### Search for a band gap target among crystals that contain aluminium

Problem: which of 14 crystals that contain aluminium has a band gap of 1.422 eV within 0.100 eV? The band gap is calculated one candidate at a time with PBE+D3 in CP2K. Values of formation energy for the candidates, from earlier calculations:

```json
[
  {"candidate": "Al2GaInO6", "structure": "R3", "formation energy (eV/atom)": -2.3400},
  {"candidate": "AlB5P6", "structure": "Amm2", "formation energy (eV/atom)": 0.0706},
  {"candidate": "GaAlAs2", "structure": "P3m1", "formation energy (eV/atom)": -0.4087},
  {"candidate": "AlBAs2", "structure": "P-6m2", "formation energy (eV/atom)": 0.6155},
  {"candidate": "AlGa2InS6", "structure": "Cm", "formation energy (eV/atom)": -0.7564},
  {"candidate": "CaAl2In2", "structure": "Imm2", "formation energy (eV/atom)": -0.1806},
  {"candidate": "Al4As3P", "structure": "R3m", "formation energy (eV/atom)": -0.5387},
  {"candidate": "AlGaIn2O6", "structure": "Cm", "formation energy (eV/atom)": -1.8905},
  {"candidate": "AlGaSbN", "structure": "R3m", "formation energy (eV/atom)": 0.0136},
  {"candidate": "AlBSbAs", "structure": "R3m", "formation energy (eV/atom)": 0.0312},
  {"candidate": "Al7InSb4As2P2", "structure": "Cm", "formation energy (eV/atom)": -0.3065},
  {"candidate": "MgAl7", "structure": "P-6m2", "formation energy (eV/atom)": 0.0281},
  {"candidate": "Al2Ga3Sb3N2", "structure": "Imm2", "formation energy (eV/atom)": -0.1268},
  {"candidate": "AlGa2InO6", "structure": "R3", "formation energy (eV/atom)": -2.0556}
]
```

Among crystals that contain aluminium, a higher formation energy has in earlier results mostly gone with a smaller band gap. The choice of candidates follows this rule. Calculation begins with MgAl7, which gives 0.000 eV. The result falls short of the target. The next candidate has a lower formation energy: AlGa2InS6 (−0.7564 eV/atom), giving 1.001 eV. Too low. Next: AlGaIn2O6, with a lower formation energy (−1.8905 eV/atom). Result: 1.475 eV. The tolerance is met, and this crystal is the one looked for. The search took three runs.